Locating a prescribed elastic constant C12 within crystals of space group P-3m1

Which of 11 crystals of space group P-3m1 has an elastic constant C12 of 138.1 GPa, within 6.0 GPa? The elastic constant C12 is calculated with PET-OMAD-S in UPET, one candidate at a time.

Earlier calculations give the volume per atom of each candidate:

```
candidate   volume per atom (Å³)
TiAl2Ru3                    13.5
Ga3Ni2                      13.5
CdPb2Te2S                   28.5
Ta3WN4                      10.5
Rb2PtC2                     25.6
Li13Ge5                     14.6
GaIn2Te3                    27.5
InCu2Au                     15.7
Ta4V6SiGe                   14.4
Ti2VC2N                      9.3
Ti3Mo3C2O4                  10.0
```

The choice of the next candidate follows a trend from earlier results for crystals of space group P-3m1: where the volume per atom is larger, the elastic constant C12 is mostly lower.

For Ta3WN4, the first candidate, the elastic constant C12 is 201.7 GPa. Since the value is above the target, the search moves to a larger volume per atom. InCu2Au, at 15.7 Å³, yields 99.5 GPa. The result falls short of the target. Next comes TiAl2Ru3, whose volume per atom is smaller at 13.5 Å³. Result: 138.1 GPa. With this result inside the tolerance, the crystal is identified and the search is complete after three runs.